The aim is to find the share of Ga replaced by Al at which MgGa4CdO8 (F-43m) has a volume per atom of 10.09 Å³ within 0.05 Å³, using PBEsol calculations in VASP 6.6.1. Runs are available only at 0, 25, 50, 75 and 100 %.

At 25 %, the starting point, the result is 10.77 Å³. This is too high, and one run does not show which way to go, so a second run is made at 50 %. It gives 10.53 Å³. A straight line through the last two runs reaches the target at about 96 %. The nearest available setting, 100 %, gives 10.07 Å³. The result matches the target of 10.09 Å³ within the tolerance, so the search stops after three runs.

For reference, the runs are listed below in the order performed.

```
share replaced (%)  volume per atom (Å³)
25                                 10.77
50                                 10.53
100                                10.07
```